This search looks through 12 crystals of space group Cm for an effective hole mass of 0.661 mₑ, within 0.100 mₑ. I ran PBE calculations in CP2K 2026.2 for one candidate after another. The crystal structures were relaxed beforehand with r2SCAN. For each candidate, the minimum direct gap from earlier calculations is as follows.

| candidate | minimum direct gap (eV) |
|---|---|
| Al2Ga3InN6 | 1.86 |
| LaAl2Bi5O12 | 2.71 |
| AlGaSb4N6 | 1.11 |
| Ge4SnTe4Se | 0.53 |
| ZrSnPb2Se6 | 0.90 |
| Al3Ga4As7 | 1.04 |
| ZrHf2TiO8 | 3.11 |
| Ti2SnPb3O9 | 2.54 |
| Al5In2As6P | 1.24 |
| Al4GaAs5 | 1.69 |
| Sc2HfGeO7 | 4.53 |
| GaAlSb2 | 0.59 |

I guide the choice by a trend seen in earlier results for crystals of space group Cm: those with a larger minimum direct gap mostly have a larger effective hole mass.

I began with Al3Ga4As7, whose effective hole mass I calculated as 0.148 mₑ. Since the value falls short of the target, I took Al2Ga3InN6, whose minimum direct gap is larger at 1.86 eV. The result was 0.601 mₑ. This is the crystal the search was meant to find, and no further candidates need checking.